For ReMoO6 (P4/mmm), the strain along [100] under uniaxial stress is changed until the mean nearest-neighbour distance is 1.904 Å, within 0.001 Å. All runs are done with MACE-MPA-0 in MACE. Only the values -2, -1, 0, +1 and +2 % can be sampled in the calculations.

The starting point is 0 %. It gives 1.901 Å. The value is too low at this point. We moved to +1 %, since stretching a crystal usually moves its atoms apart. The new value is 1.904 Å. This meets the target of 1.904 Å within the tolerance. The search ends.